To find the biaxial strain in the (0001) plane that brings the minimum direct gap of SiGeO4 (P321) to 7.167 eV (within 0.007 eV), I ran a series of GLLB-SC calculations with GPAW 26.7.0. The crystal structures were relaxed beforehand with r2SCAN, not with the method used for these values. Only the following settings are available for the runs: -2.4, -1.6, -0.8 and 0 %.

A first calculation at 0 % comes out at 7.033 eV. Since the opening run sat at an extreme of the available settings and fell short, there is only one direction left to go. The next choice is therefore -0.8 %, which gives 7.081 eV.

Fitting a straight line to the last two runs suggests -2.23 %. The closest setting on offer is -2.4 %, and the result is 7.166 eV. That meets the target within the tolerance, and the search ends here.